At which isotropic strain does the pressure of SnSe2 (CdI2 type) reach 5.2 GPa, within 0.7 GPa? r2SCAN+rVV10 calculations in the unnamed code are used to find out. No settings other than -5.42, -3.35, -1.14 and +2.85 % can be run.

We start at -1.14 % and obtain 1.5 GPa.

Because compressing the lattice raises the pressure, a value that is too low points to -5.42 % as the next setting. That run gives 10.2 GPa.

The last two runs, joined by a straight line, point to about -3.0 %. At -3.35 %, the nearest setting available, the result is 5.3 GPa.

With the result this close to 5.2 GPa, within the tolerance, no further runs are needed. The search took three runs.